Finding the biaxial strain in the (001) plane at which ZrTi2MoC4 (C2/m) has the desired volume per atom

Calculations with PET-MAD-S 1.6, run in UPET 0.3.1, are used to find the biaxial strain in the (001) plane that gives ZrTi2MoC4 (C2/m) a volume per atom of 10.649 Å³ within 0.010 Å³. The runs are restricted to the settings -1.5, -1, -0.5 and 0 %. Intermediate values cannot be computed.

The first run, at 0 %, gives 10.880 Å³. The value obtained is too high. Physically, stretching a crystal usually gives it more volume. The search accordingly proceeds to -1 %, with a result of 10.729 Å³. A straight line through the last two runs reaches the target at about -1.53 %. The nearest setting available is -1.5 %, which gives 10.655 Å³. The result lies within the tolerance of the target value, so the search is complete after three runs.